The aim of this search is the pressure that brings the Debye temperature of BAs (zinc blende) to 693.4 K within 1.0 K. All runs use PBEsol in Quantum ESPRESSO 7.5. I have set up calculations at 0, 2.5, 5 and 10 GPa only. Settings between these values are not possible.

My first calculation was at 0 GPa. The result is 679.7 K. First run: extreme setting, value too low. Remaining settings lie on one side. Run at 2.5 GPa gives 687.1 K. The linear estimate from the last two runs is about 4.6 GPa. At 5 GPa, the nearest setting I can use, the result is 693.5 K. This result lies within the tolerance, and I ended the search at this point.

I have collected every run mentioned above in the following table, in the order in which I made them.

| pressure (GPa) | elastic Debye temperature (K) |
|---|---|
| 0 | 679.7 |
| 2.5 | 687.1 |
| 5 | 693.5 |